Finding the share of Sc replaced by Y that gives Sc2AlN3 (Immm) a target lattice parameter a

Target: a lattice parameter a of 3.1363 Å for Sc2AlN3 (Immm), to within 0.0090 Å, by varying the share of Sc replaced by Y. Calculations were done with PBE in the unnamed plane-wave code. Calculations can only be run at the following settings: 0, 25, 50, 75 and 100 %.

A first calculation at 0 % yields 3.0823 Å. The opening run used the end setting and fell short. Only one side of the range is left to try, so the next run uses 50 %, giving 3.1918 Å.

Drawing a straight line through the last two results suggests about 25 %. The nearest setting we can use is 25 %, giving 3.1320 Å. That falls within the tolerance, which ends the search after three runs.